The question is at which strain along [0001] under uniaxial stress the minimum direct gap of TiSiC2 (R3m) reaches 1.32 eV, within 0.01 eV. Calculations with LDA in CP2K answer it. Calculations are available only at 0, +1.2, +2.4 and +3.6 %, so the answer must be chosen from these settings.

Starting at +3.6 % gives 1.22 eV. A value below the target at the extreme first setting leaves only the settings on one side. Of these, +1.2 % comes next and yields 1.29 eV. From a linear estimate based on the last two runs, the target should lie near +0.2 %. The run at 0 %, the nearest available setting, gives 1.32 eV. This agrees with the target of 1.32 eV within the tolerance, so the search ends after three runs.